To find which of 11 crystals that contain selenium reaches a minimum direct gap of 0.88 eV within 0.06 eV, the candidates are calculated one by one with r2SCAN in VASP. Before these calculations, all structures were relaxed with HSE06+D3.

Listed below is the mean atomic mass of each candidate, which is already known.

```json
[
  {"candidate": "Ca2Al2Se5", "structure": "P-3m1", "mean atomic mass (u)": 59},
  {"candidate": "Al2Se5", "structure": "C2/m", "mean atomic mass (u)": 64},
  {"candidate": "MoSe2", "structure": "P6_3/mmc", "mean atomic mass (u)": 85},
  {"candidate": "InSe", "structure": "R3m", "mean atomic mass (u)": 97},
  {"candidate": "Bi3SbTe4Se2", "structure": "Pm", "mean atomic mass (u)": 142},
  {"candidate": "Zn2Al2Se5", "structure": "P-3m1", "mean atomic mass (u)": 64},
  {"candidate": "GaSe", "structure": "R3m", "mean atomic mass (u)": 74},
  {"candidate": "Bi2TeSe2", "structure": "R-3m", "mean atomic mass (u)": 141},
  {"candidate": "H4SeCN2", "structure": "Pmc2_1", "mean atomic mass (u)": 15},
  {"candidate": "Hf2TiSe5S", "structure": "P3m1", "mean atomic mass (u)": 92},
  {"candidate": "Bi2Te2Se", "structure": "R-3m", "mean atomic mass (u)": 150}
]
```

For crystals that contain selenium, earlier results indicate that a higher mean atomic mass usually comes with a smaller minimum direct gap. The search uses this as a guide. For Al2Se5, the first candidate, the minimum direct gap comes out as 1.80 eV. Too high a result points to a higher mean atomic mass, and InSe, at 97 u, is calculated next, yielding 0.88 eV. Here the tolerance is met, and this crystal is the one that was looked for.